For SrMgSO (R3m), we are looking for the pressure that gives a mean nearest-neighbour distance of 2.4954 Å within 0.0070 Å. Each run is a PBE calculation in VASP. The available settings are 0, 4, 8, 12 and 16 GPa, and nothing in between can be run.

At 0 GPa, the starting point, the result is 2.5121 Å. Our current value is too high, and pressure usually brings the atoms closer together. That tells us which side to search, so the next setting was 8 GPa, giving 2.4376 Å. The target lies between the results at 0 GPa and 8 GPa, so we went to 4 GPa, in between. It gives 2.4767 Å. This search finds no suitable setting. The results for 0 GPa and 4 GPa, which are neighbours, enclose 2.4954 Å without either falling inside the tolerance. 0 GPa gets closest, with 2.5121 Å, and a linear interpolation suggests about 1.9 GPa would be needed.